The mean nearest-neighbour distance of BP (zinc blende) is to be brought to 1.974 Å, with a tolerance of 0.001 Å, by varying the biaxial strain in the (110) plane. All values are obtained from PBE calculations in GPAW 26.7.0. Only a limited set of settings is available for the calculations, namely -0.75, 0, +0.75 and +1.5 %.

At 0 %, the calculation yields 1.970 Å. The next setting is fixed by the observation that stretching a crystal usually moves its atoms apart. As the present value is too low, the run is made at +1.5 %. It gives 1.979 Å. The linear estimate from the last two runs is about +0.67 %. Since +0.75 % is the nearest available setting, it is chosen, and it gives 1.974 Å. The target of 1.974 Å is thus met within the tolerance, and the search is complete after three runs.